The question is: what pressure brings the lattice parameter b of Ge2Sn2Se3S (Pm) to 3.962 Å, to within 0.003 Å? The calculations use rev-vdW-DF2 in VASP 6.6.1. The available settings are 0, 1.5, 3 and 4.5 GPa. Values between them cannot be run.

At 0 GPa, the first run gives 3.984 Å. At this point the result is too high. It is known that pressure usually shortens the lattice parameters. Applying this, the next setting is 3 GPa, and the run gives 3.940 Å. A linear estimate from the last two runs puts the target near 1.5 GPa. We use the closest available setting, 1.5 GPa. It gives 3.963 Å. This result is within the tolerance, and the search ends after three runs.

The table below lists all runs described above, in the order in which they were made.

| pressure (GPa) | b (Å) |
|---|---|
| 0 | 3.984 |
| 3 | 3.940 |
| 1.5 | 3.963 |